The task is to find which of 11 crystals of space group Cmm2 has a formation energy of 0.29 eV/atom, to within 0.02 eV/atom. Calculations with LDA in CP2K give the formation energy of one candidate at a time. Previous calculations fix the mean nearest-neighbour distance of every candidate. The table below gathers these results.

| candidate | mean nearest-neighbour distance (Å) |
|---|---|
| Al3GaSb2As2 | 2.507 |
| Si2Ge3Pb2C | 2.236 |
| Si2Ge3Sn2C | 2.214 |
| Al2Ga2SbAs3 | 2.471 |
| Cu3AsSe2S2 | 2.272 |
| CdSn5Se6 | 2.816 |
| Al7CoCu4 | 2.384 |
| Ga2In2Sb3P | 2.542 |
| Si5Sn2Pb | 2.454 |
| ZnSn5Se6 | 2.748 |
| MgSn5Se6 | 2.784 |

Earlier results indicate that, within crystals of space group Cmm2, the formation energy is mostly lower where the mean nearest-neighbour distance is larger. This trend guides the selection.

The first candidate is MgSn5Se6, and its formation energy is -0.33 eV/atom. Too low, so we pick a crystal with a smaller mean nearest-neighbour distance. The choice is Cu3AsSe2S2, at 2.272 Å, which gives -0.23 eV/atom. Since the value is too low, the search moves to Si2Ge3Sn2C, whose mean nearest-neighbour distance is smaller at 2.214 Å. Its result is 0.28 eV/atom. This crystal fits the target of 0.29 eV/atom, and the search concludes after three runs in total.